## Matching a required Young's modulus within elemental crystals

To find a Young's modulus of 27.8 GPa within 6.0 GPa among 10 elemental crystals, the candidates are calculated one by one with RPBE in SIESTA. The mean nearest-neighbour distance of the candidates, as obtained in earlier calculations, is summarised in the following table.

| candidate | structure | mean nearest-neighbour distance (Å) |
|---|---|---|
| Al | fcc | 2.8495 |
| Si | diamond | 2.3837 |
| C | diamond | 1.5593 |
| Ta | bcc | 2.8936 |
| Sc | bcc | 3.2181 |
| Mg | fcc | 3.2316 |
| Sn | diamond | 2.9220 |
| Ca | fcc | 3.9120 |
| Cu | fcc | 2.5972 |
| Ge | diamond | 2.5468 |

Within elemental crystals, earlier results link a larger mean nearest-neighbour distance to a smaller value of Young's modulus in most cases. The candidates are chosen accordingly. The first candidate is Sn, with a Young's modulus of 49.7 GPa. To bring the value down, the next candidate is Mg, with a larger mean nearest-neighbour distance of 3.2316 Å. Its result is 38.5 GPa. This result is too high, so the next candidate has a larger mean nearest-neighbour distance: Ca, with 3.9120 Å. It gives 23.7 GPa. This crystal matches the target 27.8 GPa, so the search stops here after three runs.